### A target minimum direct gap among sheets that contain selenium

Which of 8 sheets that contain selenium has a minimum direct gap of 1.615 eV, within 0.030 eV? We calculate the minimum direct gap for one candidate at a time with PBE+rVV10L in VASP 6.6.1.

We already know the mean nearest-neighbour distances from earlier calculations. They are:

\begin{tabular}{lrr}
\hline
candidate & form & mean nearest-neighbour distance (Å) \\
\hline
ZrSe2 & 4 layers & 2.700 \\
WSe2 & single layer & 2.542 \\
MoSe2 & single layer & 2.538 \\
SnSeS & single layer & 2.648 \\
BiSbTe2Se & single layer & 3.027 \\
InSbTe2Se & single layer & 2.945 \\
Sn2SeS & 2 layers & 2.690 \\
TiSe2 & single layer & 2.581 \\
\hline
\end{tabular}

Among sheets that contain selenium, those with a larger mean nearest-neighbour distance mostly have a smaller minimum direct gap, according to earlier results. The search follows this. We start with InSbTe2Se, which gives 0.618 eV. The result falls short of the target, so a smaller mean nearest-neighbour distance is needed. WSe2 has 2.542 Å and gives 1.611 eV. WSe2 gives 1.611 eV and so meets the target. That took two runs.